The task is to find the biaxial strain in the (0001) plane at which ZrTe2 (CdI2 type) has a volume per atom of 29.385 Å³, within 0.060 Å³, using LDA calculations in CP2K 2026.2. Not every setting is open to calculation. Runs can be carried out at 0, +1, +2 and +3 % only.

To begin with, a calculation at 0 % yields 28.539 Å³.
The result so far is too low, and physics points the way: stretching a crystal usually gives it more volume. Moving accordingly to +2 % gives 29.356 Å³.
Close enough: the search is complete.